Suppose we need the Debye temperature of Sn2Bi2O7 (Fd-3m) to be 433 K, within 3 K. Calculations with SevenNet-0 in SevenNet tell us which share of Bi replaced by Sb achieves this. Calculations are available only at the following settings: 25, 50, 75 and 100 %.

A first calculation at 50 % yields 412 K. The value is too low, and the direction to move is not yet known, so a second run follows at 100 %. It yields 439 K. With the target enclosed by the results at 50 % and 100 %, we choose 75 % between them and obtain 425 K. The search ends without a match. The target of 433 K lies between the results for 75 % and 100 %, two neighbouring settings, yet neither is close enough. Of the two, 100 % comes nearest, with 439 K. Interpolating linearly between them places the target at roughly 89 %.

It is useful to see these runs side by side, so the table below repeats each of them in the order in which it was made.

```
share replaced (%),elastic Debye temperature (K)
50,412
100,439
75,425
```